The aim is to find the biaxial strain in the (0001) plane that gives Ta2VWN4 (P3m1) a Sommerfeld coefficient of 0.598 mJ/(K²·mol of atoms), to within 0.006 mJ/(K²·mol of atoms). Runs with PBEsol+DMFT in w2dynamics settle the question. Each crystal structure had first been relaxed with r2SCAN, and these calculations build on that. DMFT describes the paramagnet at 600 K. Runs are available only at the following settings: -3.6, -2.4, -1.2 and 0 %.

The first run, at 0 %, gives 0.658 mJ/(K²·mol of atoms).

A first run at the edge of the range gave too high a value. There is nothing further out to try, so the search moves inward to -1.2 %, which yields 0.601 mJ/(K²·mol of atoms). This result is close enough to the target of 0.598 mJ/(K²·mol of atoms), and the search stops after two runs.